Screening crystals that contain phosphorus for a required band gap

Among 11 crystals that contain phosphorus, we want the one whose band gap lies within 0.1 eV of 1.2 eV. We calculate the band gap for one candidate at a time with PBEsol, using Quantum ESPRESSO 7.5.

The candidates and their known mean atomic mass are listed below.

| candidate | mean atomic mass (u) |
|---|---|
| In5SbAs3P (P1) | 95 |
| Mn2FeCo3P3 (Amm2) | 48 |
| Ag5PS4 (Cmc2_1) | 70 |
| Ir2P (antifluorite) | 138 |
| Al3Ga2InAs5P (Cm) | 62 |
| GaIn4As3P2 (R3m) | 82 |
| Nb6P5C (P2/m) | 60 |
| In4AsP3 (R3m) | 78 |
| Na2PS3 (C2/m) | 29 |
| SrCa3Zn2P4 (Amm2) | 46 |
| Al3BAs2P2 (Pm) | 38 |

We rely on a trend seen earlier for crystals that contain phosphorus: where the mean atomic mass is higher, the band gap is mostly smaller. This helps decide which candidate comes next. The calculation for In4AsP3, our first candidate, returns 0.2 eV. The result falls short, so we pick Al3BAs2P2, with a lower mean atomic mass of 38 u. Its result is 0.4 eV. To bring the value up toward the target, we try a lower mean atomic mass. Na2PS3, at 29 u, gives 2.7 eV. The search ends without a result. Its guiding rule points to a mean atomic mass in the range 29 u to 38 u, but the list of untried candidates contains nothing in that range. For reference, the closest value obtained was 0.4 eV, for Al3BAs2P2.